The question here is at which strain along [001] under uniaxial stress the volume per atom of FeCo3Ni3Pt (P4mm) reaches 11.73 Å³, within 0.01 Å³. We answer it with PBE calculations in VASP. The calculations are restricted to the following settings: -1, 0, +1 and +2 %.

The first run, at 0 %, gives 11.67 Å³. With the value too low, the choice of the next setting follows from the fact that stretching a crystal usually gives it more volume. Accordingly, +1 % is tried next, and it yields 11.70 Å³. A straight line through the last two runs reaches the target at about +2.0 %. The nearest available setting is +2 %, which gives 11.74 Å³. Since this matches the target of 11.73 Å³ within the tolerance, no further runs are needed.